For PbSe (rock salt), I searched for the pressure that gives an entropy at 298 K of 48.5 J/(K·mol of atoms) within 0.2 J/(K·mol of atoms), using calculations with PBE in Quantum ESPRESSO. Only 0, 2, 4 and 6 GPa could be used as settings in my runs.

At 0 GPa, where I began, the value came out as 52.3 J/(K·mol of atoms).

Since I had started at one end of the range and the result was too high, I could only move in one direction. I chose 4 GPa next, and it gave 48.6 J/(K·mol of atoms).

That is close enough to the target of 48.5 J/(K·mol of atoms), and the search ended after two runs.